We sought which of 10 crystals of space group I4/mmm that contain germanium has a volume per atom of 15.481 Å³, within 0.300 Å³, calculating the volume per atom one candidate at a time with SevenNet-0 in SevenNet.

The table below gives the known mean atomic mass for all candidates.

| candidate | mean atomic mass (u) |
|---|---|
| BaCo2Ge2 | 80 |
| NbGe2 | 79 |
| WGe2 | 110 |
| EuZn2Ge2 | 86 |
| ScNi2Ge2 | 62 |
| CoNi2Ge6 | 68 |
| LaMn2Ge2 | 79 |
| YCo2Ge2 | 70 |
| AlNi12Si2Ge | 54 |
| Hf2GeO6 | 58 |

Among crystals of space group I4/mmm that contain germanium, a higher mean atomic mass has mostly gone with a larger volume per atom in earlier results, and the choice of candidates is guided by this.

We began with YCo2Ge2, whose volume per atom comes out as 15.945 Å³. With the result above the target, we turned to CoNi2Ge6, whose mean atomic mass of 68 u is lower, and found 15.551 Å³. After two runs, CoNi2Ge6 yields 15.551 Å³, which satisfies the target.